## Selecting from crystals that contain hafnium by longitudinal speed of sound

We have 12 crystals that contain hafnium and want one with a longitudinal speed of sound of 6.034 km/s, give or take 0.080 km/s. The longitudinal speed of sound is calculated with PET-OMat-S, using UPET 0.3.1, for one crystal at a time. We do know one thing in advance: the mean atomic mass of each candidate, listed below.

\begin{tabular}{lrr}
\hline
candidate & structure & mean atomic mass (u) \\
\hline
ZrHfTi2N4 & Cmmm & 52.7 \\
HfTi2TaO8 & Pmmm & 48.6 \\
HfSi3Ge2C2 & P3m1 & 54.0 \\
Hf2TiNb2N5 & R3m & 66.1 \\
Hf2Nb3N5 & R-3m & 70.6 \\
KHf2FeO6 & Amm2 & 54.8 \\
HfNb3Mo2C3 & P3m1 & 76.1 \\
HfMn6Ge2Sn4 & P6/mmm & 86.8 \\
Hf2Nb2RuN5 & R3m & 71.4 \\
Hf2CrCN2 & P3m1 & 74.8 \\
HfTiCN & P3m1 & 63.1 \\
HfNiPd2Si4 & Pm & 70.3 \\
\hline
\end{tabular}

The search is guided by a trend seen in earlier results for crystals that contain hafnium, where a higher mean atomic mass mostly goes with a lower longitudinal speed of sound.

We begin with Hf2Nb3N5, which gives 6.228 km/s. That is too high, so we turn to a crystal with a higher mean atomic mass: Hf2CrCN2, with 74.8 u. It gives 6.020 km/s. That is within the tolerance, so this crystal is the one we wanted.